Locating a specified minimum direct gap among films with (100) faces

The task is to find which of 12 films with (100) faces has a minimum direct gap of 0.70 eV, within 0.10 eV. The minimum direct gap is calculated for one candidate at a time with PBE in VASP 6.6.1.

The following table lists the mean nearest-neighbour distance for each candidate, taken from earlier calculations.

| candidate | crystal structure | film | mean nearest-neighbour distance (Å) |
|---|---|---|---|
| Zn4BeSe5(100) | I-4m2 | 7.9 Å | 2.36 |
| Sr2ZrSnO6(100) | I4/m | 11.6 Å | 2.14 |
| TiO2(100) | rutile | 11.6 Å | 1.89 |
| GaIn4As5(100) | Imm2 | 6.5 Å | 2.60 |
| Zn4CdTe4S(100) | Imm2 | 4.3 Å | 2.50 |
| MgZnO2(100) | Ama2 | 14.8 Å | 1.95 |
| Ga2InAsP2(100) | Imm2 | 8.1 Å | 2.42 |
| ZrHfO4(100) | I-4m2 | 8.0 Å | 2.00 |
| Ga2SbAsP2(100) | Imm2 | 5.9 Å | 2.49 |
| Cs2PdI2F4(100) | C2/m | 17.7 Å | 2.39 |
| GaIn2As2P(100) | Imm2 | 4.2 Å | 2.44 |
| ZrO2(100) | P4_2/nmc | 7.2 Å | 2.02 |

The choice of candidate follows a trend from earlier results for films with (100) faces: where the mean nearest-neighbour distance is larger, the minimum direct gap is mostly smaller.

1. The search starts with Sr2ZrSnO6(100), which gives 2.75 eV.
2. To lower the result, the search moves to a larger mean nearest-neighbour distance, choosing GaIn4As5(100) (2.60 Å). Its result is 0.71 eV.

This crystal meets the target of 0.70 eV, found after two runs.